# Finding the pressure that gives KScSn2O6 (Amm2) a chosen mean nearest-neighbour distance

The question is which pressure brings the mean nearest-neighbour distance of KScSn2O6 (Amm2) to 2.077 Å, within 0.002 Å. Calculations with LDA in VASP 6.6.1 answer it. The available settings are 0, 4, 8 and 16 GPa. No others can be run.

First setting: 16 GPa. Result: 2.033 Å. The value so far is too low. It is known that pressure usually brings the atoms closer together. This points to 8 GPa. The run there gave 2.054 Å. Fitting a straight line to the last two points puts the target at about −0.8 GPa. The run at 0 GPa, the nearest option, gives 2.078 Å. This meets the target of 2.077 Å within the tolerance. The search stops after three runs.

For reference, each run from the steps above is listed here in sequence.

| pressure (GPa) | mean nearest-neighbour distance (Å) |
|---|---|
| 16 | 2.033 |
| 8 | 2.054 |
| 0 | 2.078 |